# Share of In replaced by Al required for a target lattice parameter c in YIn3N4 (R-3m)

Calculations with PET-OMAD-S+D3(BJ) in UPET were used to find the share of In replaced by Al at which the lattice parameter c of YIn3N4 (R-3m) came to 30.783 Å, to within 0.100 Å. Runs were available for 0, 33.3, 50, 83.3 and 100 %, and only for these.

A first run was made at 83.3 %. It gave 29.850 Å. The value was below the target. With one run only the direction was unknown, so 100 % was tried next, giving 29.197 Å. Taking a straight line through the previous two runs, the target lay at about 59 %. 50 % was the nearest setting available and gave 30.832 Å. This was within the tolerance, and the search ended after three runs.